We want the isotropic strain at which GaN (wurtzite) has a volume per atom of 12.64 Å³, within 0.05 Å³. To find it, runs are made with PBE in the unnamed plane-wave code. Only the settings 0, +0.6, +1.2, +1.8, +2.4 and +3 % are available for calculation.

We begin at 0 %, which gives 11.76 Å³. As things stand the result is too low. We know that a stretched lattice has more volume per atom, and this points towards +1.2 %. That setting gives 12.19 Å³.

A linear estimate from the last two runs puts the target at roughly +2.46 %. We therefore run at +2.4 %, the closest available setting, and obtain 12.63 Å³. Since this is close enough to 12.64 Å³, the search ends at this point.